At which share of Ge replaced by Si does the volume per atom of Ge (diamond) reach 21.420 Å³, within 0.300 Å³? Calculations with LDA in SIESTA are used to find out. The accessible settings are limited to 0, 12.5, 62.5, 75 and 100 %.

Starting at 12.5 %, the calculation returns 22.315 Å³. A second point is needed, as the first is too high and says nothing about the trend. At 75 % the value is 20.534 Å³. A straight line through the last two runs reaches the target at about 44 %. The nearest available setting is 62.5 %, which gives 20.845 Å³. The search ends without a match. Settings 12.5 % and 62.5 % are neighbours, and their results bracket the target of 21.420 Å³. Neither is within the tolerance. The nearest result is 20.845 Å³, from 62.5 %. Linear interpolation places the target at about 43 %.